The question here is at which share of Te replaced by Se the formation energy of TiWTe4 (single layer) reaches -0.51 eV/atom, within 0.02 eV/atom, and we answer it with WC calculations in GPAW. Keep in mind, though, that runs are possible at 0, 25, 50, 75 and 100 % and nowhere in between.

Beginning at 0 %, the result is -0.27 eV/atom. The first run lay at the limit of the available settings, and its value is too high. Of the settings left, 25 % is taken next. The result is -0.40 eV/atom. Following a straight line through the last two results lands us near 46 %. Running at the closest setting, 50 %, we get -0.51 eV/atom. That result is within the tolerance, and the search ends.